Here 13 lithium-doped crystals that contain oxygen are searched for a substitution energy of 3.99 eV, within 0.20 eV, with one candidate at a time calculated by MACE-MPA-0 in MACE. Listed below is the change in volume per atom of each candidate, taken from earlier calculations.

```
candidate,crystal structure,defect,change in volume (%)
MgZn5O6,Cm,"Li-doped, cell of 36 atoms",-0.8
Ca2CuO3,Immm,"Li-doped, cell of 30 atoms",-0.6
NaCaSiHO4,P2_1,"Li-doped, cell of 32 atoms",-1.3
MgGaInO4,R3m,"Li-doped, cell of 28 atoms",-0.3
MgSiO3,R-3,"Li-doped, cell of 40 atoms",0.2
NaBiO3,R-3,"Li-doped, cell of 30 atoms",-1.7
CdO,rock salt,"Li-doped, cell of 32 atoms",-1.5
Ba2CuHgO4,P4/mmm,"Li-doped, cell of 32 atoms",-0.3
Zn2Al3InO8,Cm,"Li-doped, cell of 28 atoms",-0.5
Na2Ta4O11,R-3c,"Li-doped, cell of 34 atoms",0.0
Zn2Al3GaO8,R-3m,"Li-doped, cell of 28 atoms",0.3
MgTiAl2O6,P-3m1,"Li-doped, cell of 40 atoms",1.5
MgPtO2,R-3m,"Li-doped, cell of 28 atoms",0.2
```

For lithium-doped crystals that contain oxygen, earlier results indicate that the substitution energy is mostly higher where the change in volume per atom is larger. The search uses this as a guide.

Calculated first, Li-doped Zn2Al3GaO8 gives 0.32 eV.

The value falls short, so the choice falls on a larger change in volume per atom: Li-doped MgTiAl2O6 (1.5 %) yields 3.93 eV.

The crystal thus meets the target within the tolerance, and the search ended.